**Determination of the share of S replaced by Se at which WMoS4 (single layer) attains a target lattice parameter a**

It was to be determined at which share of S replaced by Se the lattice parameter a of WMoS4 (single layer) comes to 3.213 Å within 0.006 Å. Calculations were performed with GPAW at the LDA level. Calculations can be performed only at the following settings: 0, 12.5, 62.5, 75 and 100 %.

At 12.5 %, a value of 3.133 Å was obtained in the first run. With the value below the target and only one run available, a second point was required. At 62.5 %, 3.196 Å was obtained.

Drawing a straight line through the last two points yields about 76 % for the target. The next run was therefore performed at 75 %, giving 3.211 Å. With 3.211 Å at 75 %, the target of 3.213 Å is met. The search required three runs.